For Hf2TiMoSi4 (Pmmm), which pressure brings the density to 8.269 g/cm³, within 0.020 g/cm³? We calculate it with PBE, using Quantum ESPRESSO 7.5. The settings we can actually compute are 0, 3, 6 and 9 GPa, and no others.

Starting from 0 GPa, we obtain 7.934 g/cm³.

We are too low at the moment. We know that pressure raises the density. That points to 6 GPa, which gives 8.270 g/cm³.

That is inside the tolerance. No further runs are needed.

If we interpolate, the exact value 8.269 g/cm³ falls at roughly 5.98 GPa.